# Finding the pressure that gives Mg3Zn2O5 (R-3m) a chosen lattice parameter c

At which pressure does the lattice parameter c of Mg3Zn2O5 (R-3m) come to 35.98 Å, within 0.02 Å? The following runs with rigid-ion Morse in LAMMPS settle this. Runs are limited to 0, 2, 4 and 8 GPa, and no other setting can be chosen.

At 0 GPa, the first calculation gives 36.48 Å.

The next run uses 4 GPa. It was chosen because the value so far is too high and because pressure usually shortens the lattice parameters. The result is 36.22 Å.

Fitting a straight line to the last two runs places the target at about 7.7 GPa. We take 8 GPa, the nearest available setting, which yields 35.99 Å.

Since this is close enough to 35.98 Å, within the tolerance, no further runs are needed. The search took three runs in total.

For reference, all of the runs are collected here in the order they were carried out.

| pressure (GPa) | c (Å) |
|---|---|
| 0 | 36.48 |
| 4 | 36.22 |
| 8 | 35.99 |